# Tuning the band gap of MgS (rock salt) by pressure

We look for the pressure that brings the band gap of MgS (rock salt) to 4.370 eV, to within 0.020 eV, calculating with G0W0@PBE in ABINIT 10.8.3. The geometries were not relaxed in this step, but earlier with PBEsol. The settings available for the runs were 0, 5, 10 and 15 GPa, and no others.

The first run, at 0 GPa, gives 4.245 eV. Our first run used the outermost setting there is, and the value it gave is too low. That leaves just one side to explore, so we move on to 10 GPa, which yields 4.492 eV. A linear estimate from the last two runs puts the target near 5.1 GPa, so we run at 5 GPa, the closest setting available, and get 4.371 eV. Since the result now agrees with the target within the tolerance, no further runs are needed.